Search over thickness of a film with (11-20) faces for Ti (P6/mmm). Target work function: 4.49 eV ± 0.01 eV. Method PBEsol, program VASP. We can compute at 4.5, 6.8, 9 and 11.3 Å, and at no setting in between.

Starting at 6.8 Å: 4.45 eV.

The value falls short of the target. A probe at 4.5 Å returns 4.00 eV.

Wrong direction. Switching to 9 Å gives 4.46 eV.

Still short of the target. Further on, at 11.3 Å: 4.49 eV.

This result is close enough to 4.49 eV, and the search ends.